The aim is to find the share of P replaced by Sb at which the formation energy of GaIn3P4 (P-43m) reaches -0.2426 eV/atom, within 0.0080 eV/atom. Calculations with PBEsol in the unnamed code are used to answer this. Because the runs were restricted to 0, 25, 50, 75 and 100 %, intermediate settings are not considered here.

The search begins at 50 %, where the result is -0.1073 eV/atom. Too high a value after one run leaves the direction open, so 75 % is tried next and gives -0.0827 eV/atom. The previous step was in the wrong direction. A run on the opposite side, at 25 %, yields -0.1579 eV/atom. The last step moved in the right direction but not far enough. A run further on, at 0 %, gives -0.2444 eV/atom. Since the target of -0.2426 eV/atom is met within the tolerance, the search stops here. Between the runs, interpolation gives about 0.5 % as the setting for exactly -0.2426 eV/atom.

The following table collects every run described in this article, arranged in the sequence in which it was performed.

| share replaced (%) | formation energy (eV/atom) |
|---|---|
| 50 | -0.1073 |
| 75 | -0.0827 |
| 25 | -0.1579 |
| 0 | -0.2444 |